The task is to find which of 11 crystals that contain gallium comes to an estimated Vickers hardness of 4.3 GPa, allowing 0.1 GPa. The candidates are calculated with MACE-MPA-0 in MACE, one at a time.

The following table shows the volume per atom of the candidates, which is known from earlier calculations.

| candidate | structure | volume per atom (Å³) |
|---|---|---|
| AlGa3In2As3P3 | Cm | 24.0 |
| GaAl3As4 | P3m1 | 23.6 |
| GaIn3SbP3 | Amm2 | 27.2 |
| Al3GaP2N2 | Pm | 15.2 |
| Ga2In3Sb5 | R3m | 33.6 |
| Al2Ga4P3N3 | Cm | 15.6 |
| Al4Ga3As7 | R3m | 23.5 |
| AlGa3In2As5P | Cm | 25.1 |
| Al2Ga3InP6 | C2 | 21.8 |
| AlGaSbP | Pm | 24.8 |
| Ga3As2P | Imm2 | 22.6 |

For crystals that contain gallium, previous calculations suggest that a larger volume per atom usually goes together with a smaller value of the estimated Vickers hardness. The search made use of this trend. The search starts with Ga3As2P, which gives 6.0 GPa. The value is too high. The next choice is therefore Ga2In3Sb5, which has a larger volume per atom of 33.6 Å³, and its result is 3.0 GPa. A straight line through the two latest results points to a volume per atom near 28.8 Å³. The remaining candidate closest to this is GaIn3SbP3 (27.2 Å³). The calculation yields 4.0 GPa. A linear estimate points to a volume per atom of about 25.3 Å³. Among the remaining crystals, AlGa3In2As5P is closest (25.1 Å³). For it, 4.3 GPa is found. AlGa3In2As5P reaches the target, with a value of 4.3 GPa. In total, four runs were needed.